Question for this entry: at which biaxial strain in the (001) plane does the density of SrTiO3 (cubic perovskite) come to 5.00 g/cm³ (within 0.01 g/cm³)? I answer it with rigid-ion Morse runs in LAMMPS 22 Jul 2025. I can only run the calculations at -2, -1, 0, +1 and +2 %.

I started at 0 % and got 5.05 g/cm³. So far the result is too high. I know that stretching a crystal usually lowers its density, so the next setting to try was +2 %. It gave 4.94 g/cm³. A straight line through the last two runs reaches the target at about +0.9 %. The nearest setting available is +1 %, which gives 5.00 g/cm³. Good enough: the result is within tolerance, and I made three runs in total.